## Steering the surface energy of ZrSiC2 (P6_3mc) with the thickness of a film with (10-10) faces

This search looks for the thickness of a film with (10-10) faces that gives ZrSiC2 (P6_3mc) a surface energy of 1.167 J/m², within 0.020 J/m². Each run is a calculation with PBEsol in the unnamed plane-wave code. Runs were possible at a fixed set of values, namely 5.7, 8.6, 11.5 and 14.3 Å.

We start at 14.3 Å. The result is 1.029 J/m². The first run sat at one end of the range of settings, and its result came out too low. That leaves settings on one side only. The next run, at 8.6 Å, gives 1.296 J/m². The target lies between the results at 8.6 Å and 14.3 Å. So the next run is at 11.5 Å, between the two. It gives 1.158 J/m². The value falls within the tolerance. With three runs, the search is complete.

The table that follows sums up the runs, from first to last.

| thickness (Å) | surface energy (J/m²) |
|---|---|
| 14.3 | 1.029 |
| 8.6 | 1.296 |
| 11.5 | 1.158 |